We search for the pressure that brings the minimum direct gap of Li2TaNbO6 (R-3) to 3.08 eV within 0.01 eV, using PBE in CP2K. Runs are available at 0, 2.5, 5 and 7.5 GPa and at no other setting.

At 0 GPa, the first calculation yields 2.99 eV.

Because the first run sits at an extreme setting and falls short of the target, every remaining candidate lies on one side of it. The next run uses 2.5 GPa and yields 3.05 eV.

Still short of the target, we push on in the same direction to 7.5 GPa, which gives 3.12 eV.

From the last two runs, a linear estimate puts the target at about 4.6 GPa. The run at 5 GPa, the nearest available setting, returns 3.08 eV.

The value is close enough to the target, so the search concludes after four runs.